For AlP (wurtzite), the strain along [11-20] under uniaxial stress that brings the band gap to 1.411 eV within 0.020 eV was sought through calculations with PBEsol in the unnamed code. Calculations can be performed only at the following settings: 0, +1, +2 and +3 %.

The first run, at 0 %, gave 1.825 eV. With the first run placed at the end of the range and its value found to be too high, the settings on one side were excluded. The calculation at +2 % followed and gave 1.546 eV. According to a straight line through the two latest results, the target lies at about +3.0 %. At +3 %, the nearest possible setting, 1.413 eV was obtained. As this falls within the tolerance, no further settings were examined.